This section searches 17 crystals that contain lead for a shear modulus of 56 GPa, within 2 GPa. Each candidate is calculated in turn with CHGNet 0.3.0 in the chgnet package. For each candidate, the mean nearest-neighbour distance is already known from previous calculations. The table collects these values.

| candidate | mean nearest-neighbour distance (Å) |
|---|---|
| SrMgMoPbO6 (I-4) | 2.1016 |
| Ba2PbO4 (I4/mmm) | 2.3032 |
| PbZrO3 (cubic perovskite) | 2.2799 |
| Mg2Pb (antifluorite) | 3.0069 |
| Pb4TeSe3 (Pm-3m) | 3.1503 |
| Ca3PbO (Pm-3m) | 2.6489 |
| Ti3WPb3O12 (R3) | 1.9173 |
| Ba3PbO (Pm-3m) | 3.0056 |
| PbSbNO2 (P4/mmm) | 2.2199 |
| SnPbO3 (cubic perovskite) | 2.2342 |
| Sr3PbO (Pm-3m) | 2.8254 |
| NbPbNO2 (P4/mmm) | 2.2178 |
| Sr2MnPbO6 (P-3m1) | 2.1143 |
| PbTe (rock salt) | 3.2873 |
| Pt3Pb (Cu3Au type) | 2.9223 |
| PbSe (rock salt) | 3.1088 |
| LaPb3 (Cu3Au type) | 3.5224 |

The choice of candidates is guided by earlier results. For crystals that contain lead, those with a larger mean nearest-neighbour distance mostly have a lower shear modulus.

The first run is for PbSbNO2. It gives 60 GPa. Too high a value calls for a larger mean nearest-neighbour distance. The next candidate is PbZrO3, at 2.2799 Å. The result is 41 GPa. The value is below the target. The next candidate should have a smaller mean nearest-neighbour distance. SnPbO3 has 2.2342 Å, and it gives 56 GPa. The target of 56 GPa is reached within the tolerance. This crystal is the answer, found after three runs.